We ask at which strain along [0001] under uniaxial stress the uniaxial stress of VWCN (R3m) reaches 3.414 GPa, within 0.700 GPa, and answer this with calculations using r2SCAN in VASP 6.6.1. Runs are available at -2, -1, +1 and +2 % and at no other settings.

The first run, at -2 %, gives -7.618 GPa.

The value so far is too low. Since more stretching needs more tensile stress, the search moves to -1 %, which gives -3.687 GPa.

A linear estimate places the target at about +0.8 %. Taking the nearest available setting, +1 %, we obtain 3.566 GPa.

This meets the target of 3.414 GPa within the tolerance, so no further runs are needed.